**Screening crystals of space group Cmmm for a target minimum direct gap**

This section searches 12 crystals of space group Cmmm for one with a minimum direct gap of 1.918 eV, within 0.080 eV, calculating one candidate at a time with PBEsol in VASP. Known values of formation energy, from earlier calculations, are collected in the table below for all candidates.

```
candidate    formation energy (eV/atom)
Nb2O5                             −2.74
Mg5ZnSe6                          −1.11
Sr3ZnO4                           −2.33
SiGe2SnO8                         −1.99
W2TeO9                            −1.76
Na3TaNb2O9                        −2.63
YAlIn2N4                          −0.64
HfSn2Pb3O9                        −1.86
SiSn3O8                           −1.97
SrLi2TaNbO7                       −2.84
Ba3ZrSn2O9                        −2.72
YScGaN3                           −1.24
```

Among crystals of space group Cmmm, a higher formation energy has mostly gone with a smaller minimum direct gap in earlier results, and the search uses this as a guide.

First comes YScGaN3, whose minimum direct gap comes out as 0.497 eV. Too low. Moving to a lower formation energy, the next choice is Ba3ZrSn2O9 (−2.72 eV/atom), which yields 2.514 eV. From a linear estimate through the last two results, the target lies near a formation energy of −2.28 eV/atom. The closest remaining candidate is Sr3ZnO4, at −2.33 eV/atom, which gives 1.886 eV. Since the result falls within the tolerance of the target, this crystal is the answer and the search ends.